We look for the share of Na replaced by Li that brings the density of Na2O (antifluorite) to 2.443 g/cm³ (tolerance 0.020 g/cm³), calculating with LDA in Quantum ESPRESSO 7.5. The calculations can be run at 0, 25, 50, 87.5 and 100 % and at no other settings.

At 87.5 %, the calculation gives 2.232 g/cm³. That is too low, and one run does not show which way to go, so a second run is made at 100 %. It gives 2.179 g/cm³. The last step went the wrong way, so the next run is at 50 %, on the other side. It gives 2.338 g/cm³. A straight line through the last two runs reaches the target at about 17 %. The nearest available setting is 25 %, which gives 2.454 g/cm³. This is within the tolerance, so the search ends.

All runs from this page are collected below in the order they were carried out.

\begin{tabular}{lr}
\hline
share replaced (\%) & density (g/cm³) \\
\hline
87.5 & 2.232 \\
100 & 2.179 \\
50 & 2.338 \\
25 & 2.454 \\
\hline
\end{tabular}